Calculations with rev-vdW-DF2, performed in VASP, are used to locate the biaxial strain in the (0001) plane at which Ti2SeS3 (P3m1) has a volume per atom of 19.30 Å³, within 0.04 Å³. Calculations are available only at the following settings: -1.5, -0.75, 0, +0.75 and +1.5 %.

The first run, at 0 %, gives 19.42 Å³. It is well established that stretching a crystal usually gives it more volume. As the current result was too high, the setting -1.5 % was the sensible next choice, and it returned 19.01 Å³. A straight line through the last two runs reaches the target at about -0.44 %. The nearest available setting is -0.75 %, which gives 19.22 Å³. None of the available settings reproduces 19.30 Å³ within the tolerance. The two adjacent settings -0.75 % and 0 % give results on either side of it. The closest is -0.75 %, at 19.22 Å³, while a straight line drawn between the two results crosses the target at approximately -0.45 %.